Which of 9 crystals that contain gallium has a minimum direct gap of 1.527 eV, within 0.070 eV? We calculate the minimum direct gap one candidate at a time with PBEsol in VASP 6.6.1. For each candidate, the formation energy is already known from earlier calculations:

```
candidate  structure  formation energy (eV/atom)
Ga3CuP2S2      P-4m2                      -0.496
GaBiTeO6        P312                      -1.468
YGa2BN4           Cm                      -0.561
Sc6AlGaN8       P3m1                      -1.634
Y3Ga2N5         C2/m                      -1.090
GaInN2          Pmmn                      -0.108
AlGa6InN8      P-42m                      -0.634
ScAl6GaN8         Pm                      -1.398
Ga5BAs6         Pmm2                      -0.198
```

The search relies on earlier results for crystals that contain gallium, in which a higher formation energy mostly comes with a smaller minimum direct gap. The search begins with GaInN2. Its minimum direct gap is 0.414 eV. Too low. We therefore turn to AlGa6InN8, whose formation energy is lower at -0.634 eV/atom, and obtain 1.535 eV. This is the crystal in question, and the search ends after two runs.